Control of the band gap of ScInN2 (R-3m) through the strain along [0001] under uniaxial stress

This section finds the strain along [0001] under uniaxial stress that gives ScInN2 (R-3m) a band gap of 1.902 eV, within 0.001 eV. All runs used PBEsol as implemented in VASP 6.6.1. Only -2.25, -1.5, -0.75 and 0 % are available as settings for the runs.

Starting at 0 %, we obtain 1.813 eV. An extreme setting was tried first. It gave a value that was too low, which left settings on one side only. The second run, with −1.5 %, gave 1.902 eV. The target was 1.902 eV, and this result is within the tolerance. The search ended after two runs.